## Matching a target volume per atom among crystals of space group P4/mmm

The aim is to find, among 11 crystals of space group P4/mmm, a crystal with a volume per atom of 30.449 Å³ within 0.600 Å³. Candidates are calculated one after another with PBE in CP2K 2026.2.

Each candidate is listed here with its mean atomic mass, which needs no new calculation.

| candidate | mean atomic mass (u) |
|---|---|
| Li2AlPb | 62.02 |
| ScH2F | 16.49 |
| LaTiSeO2 | 59.55 |
| Sr2CrAgO4 | 49.89 |
| Cs2CaSnBr6 | 90.40 |
| Ca2CuSbO4 | 41.18 |
| Ba2TaFeO6 | 60.74 |
| TiNbAsC | 56.93 |
| Cs2YTa2O8 | 64.97 |
| SnSb | 120.23 |
| NbWGe4 | 94.54 |

Within crystals of space group P4/mmm, those with a higher mean atomic mass have mostly shown a larger volume per atom in earlier results, and this guides the search.

First in line is Li2AlPb, with a calculated value of 19.674 Å³.

Too low. A higher mean atomic mass should help, so NbWGe4 (94.54 u) comes next and yields 16.116 Å³.

The rule of thumb did not hold for NbWGe4, whose result lies further from the target. The mean atomic mass alone does not decide the outcome, and the search continues. To bring the value up, the search moves to a higher mean atomic mass. With 120.23 u, SnSb is chosen, and it gives 30.401 Å³.

With this result, the search has found its crystal after three runs.